Selecting from crystals that contain indium by mean nearest-neighbour distance

The task is to find which of 10 crystals that contain indium has a mean nearest-neighbour distance of 2.44 Å, within 0.03 Å. The mean nearest-neighbour distance is calculated for one candidate at a time, with SevenNet-0 in SevenNet.

Each candidate appears below with its known mean atomic mass.

```
candidate             structure  mean atomic mass (u)
AlInO3         cubic perovskite                    38
AlInO3                   I4/mcm                    38
AlGaIn2P4                  P3m1                    56
Al2Ga3InP6                 P3m1                    47
InNi2CuBi                  P3m1                   101
In2Pd3Ge                   R-3m                   104
GaIn4AsP4                   R3m                    73
Al4InBN6                   P3m1                    26
Sc2AlInSi4O14                C2                    26
Al3InSn2O8                   Cm                    40
```

Within crystals that contain indium, the mean nearest-neighbour distance is mostly larger where the mean atomic mass is higher. This rule from earlier results directs the search.

The first candidate is Al3InSn2O8. Its mean nearest-neighbour distance comes out as 1.92 Å.

This result is too low. A crystal with a higher mean atomic mass is therefore next. This is GaIn4AsP4, with a mean atomic mass of 73 u. It gives 2.53 Å.

The target is lower than this. A lower mean atomic mass is needed. AlGaIn2P4, with 56 u, yields 2.44 Å.

This value is close enough to the target. No further crystal is checked.